The net spin moment per atom of FeNiB (Fmmm) as a function of share of Fe replaced by Co: locating the target

This part of the work searches over share of Fe replaced by Co for FeNiB (Fmmm) until its net spin moment per atom matches 0.59 μB to within 0.01 μB, using vdW-DF-cx calculations in SIESTA. Before these calculations, we relaxed all structures with r2SCAN. We can carry out the calculations at 0, 25, 50, 75 and 100 %, and at no other settings.

Starting from 25 %, we get 0.57 μB. This falls short of the target, and a single run gives no direction, so we added a run at 50 %. The result is 0.50 μB. The last step took us further from the target, so we tried 0 % on the opposite side. The result is 0.59 μB. That is within the tolerance, so the search ends here after three runs.